For AlS (P6_3/mmc), we search for the pressure that gives a minimum direct gap of 2.520 eV within 0.010 eV, using r2SCAN+D3(BJ) in the unnamed code. The data set contains runs at 0, 1.5, 3 and 6 GPa only.

The first run, at 0 GPa, gives 2.726 eV. A value that is too high at the outermost setting leaves only one direction open. The search therefore tries 1.5 GPa next and obtains 2.650 eV. A straight line through the two latest runs hits the target at roughly 4.1 GPa. At 3 GPa, the nearest available setting, the result is 2.598 eV. From a linear estimate through the last two points, the target lies near 5.2 GPa. We take 6 GPa, the nearest setting, and get 2.522 eV. This value falls within the tolerance of the target, so the search ends here after four runs.

The following table records all runs from this section in the order they ran.

```
pressure (GPa)  minimum direct gap (eV)
0                                 2.726
1.5                               2.650
3                                 2.598
6                                 2.522
```